Finding the biaxial strain in the (001) plane that gives Sc3AlN4 (I4/mmm) a chosen density

We want to know at which biaxial strain in the (001) plane the density of Sc3AlN4 (I4/mmm) reaches 4.14 g/cm³, within 0.01 g/cm³. We answer this with r2SCAN calculations in VASP. Runs are available at -0.5, 0, +0.5 and +1 % and at no other settings.

The first run, at +0.5 %, gives 4.17 g/cm³.

The value obtained so far is too high. Since stretching a crystal usually lowers its density, the next run uses +1 %, which gives 4.14 g/cm³.

This is within the tolerance, so the search is complete.